The aim is to find the strain along [001] under uniaxial stress that brings the volume per atom of ZrTi2Pb3O9 (P4mm) to 14.614 Å³, with a tolerance of 0.010 Å³. Runs were done with PBE in the unnamed plane-wave code. Runs can only be performed at the following settings: 0, +0.8, +1.6 and +2.4 %.

The first run, at 0 %, gives 14.448 Å³.

The value so far is too low. Since stretching a crystal usually gives it more volume, the next run uses +0.8 %, which gives 14.518 Å³.

From a straight line through the two most recent results, the target should be met near +1.90 %. The run was made at +1.6 %, the nearest possible setting, giving 14.587 Å³.

The direction was correct but the step was too short. At +2.4 %, further along, 14.657 Å³ is obtained.

Neither +1.6 % nor +2.4 % gives a result within tolerance, although the target of 14.614 Å³ lies between them and no setting exists in between. The nearer of the two is +1.6 %, at 14.587 Å³. Interpolating linearly, the target would be reached at about +1.91 %.